Among 10 crystals of space group P31m, I wanted to find one with a longitudinal speed of sound of 2.5 km/s, allowing 0.1 km/s. Rather than calculating all of them, I computed the longitudinal speed of sound with PBEsol in VASP 6.6.1 for one candidate after another. The following table summarises the volume per atom of each candidate, taken from calculations carried out earlier.

```
candidate,volume per atom (Å³)
LiAl3Ag2Te6,26.155
Mg3Zn3Te5Se,29.472
BaSr5H3N3,19.467
Ga5InAs6,23.510
Li5AgI6,32.038
Mg3Si2GeP3N3,16.028
Mg2Zn3CdS6,21.189
Al6As5N,20.142
Al3Ga3Sb2As3P,24.148
Al5BN6,9.602
```

In earlier results for crystals of space group P31m, the volume per atom and the longitudinal speed of sound have mostly moved in opposite directions, a larger volume per atom going with a lower longitudinal speed of sound. I follow this trend in picking the next candidate. I began with Al3Ga3Sb2As3P, for which the longitudinal speed of sound comes out as 5.1 km/s. Since the value exceeds the target, the next candidate should have a larger volume per atom. I chose Li5AgI6 (32.038 Å³) and obtained 2.5 km/s. That matches the target of 2.5 km/s, and the search among the crystals is complete.